The search seeks, among 13 crystals that contain zinc, one with an effective hole mass of 2.1 mₑ to within 0.1 mₑ, calculating each candidate in turn with PBEsol in the unnamed code. From earlier calculations, the candidates have the following band gaps.

```
candidate	band gap (eV)
ZnSiO3 (Pbcm)	3.5
HfZn2SiO6 (R3)	3.4
Zn3Ga3SbAs2S3 (Cm)	0.5
Zn4CdS5 (R3m)	1.5
KLaZnH6 (P3m1)	1.3
ZnAl3GaCdO8 (R3m)	2.8
Zn3CdTe4 (P6_3mc)	1.1
MgZnGeO3 (P3m1)	0.6
Zn4Si3GeO12 (R3)	3.1
ZnCd5SeS5 (P31m)	1.0
MgZn2CdO4 (Amm2)	0.7
ZnAlAsS (R3m)	1.2
Ba2ZnH6 (I4/mmm)	1.5
```

Candidates are selected according to a trend among crystals that contain zinc: earlier results show that a larger band gap mostly goes with a larger effective hole mass. Calculation begins with Zn4CdS5, whose effective hole mass is 0.5 mₑ. Since the value is too low, Zn4Si3GeO12 follows, with its larger band gap of 3.1 eV. The result is 2.1 mₑ. This meets the target of 2.1 mₑ within the tolerance, so the crystal is the one looked for.